### The mean nearest-neighbour distance of MoSeS (P-6m2) as a function of biaxial strain in the (0001) plane

We searched for the biaxial strain in the (0001) plane that brought the mean nearest-neighbour distance of MoSeS (P-6m2) to 2.4718 Å, to within 0.0010 Å, using PBE+D3(BJ) calculations in GPAW. Only a fixed set of settings was available for the simulations: 0, +1.2, +2.4 and +3.6 %.

The first run, at 0 %, gave 2.4635 Å. With the current value too low, the search drew on a basic fact: stretching a crystal usually moves its atoms apart. Following it, the next run was made at +2.4 % and gave 2.4803 Å. A straight line through the last two runs reached the target at about +1.2 %. The nearest available setting was +1.2 %, which gave 2.4716 Å. The value was within the tolerance of the target, which ended the search after three runs.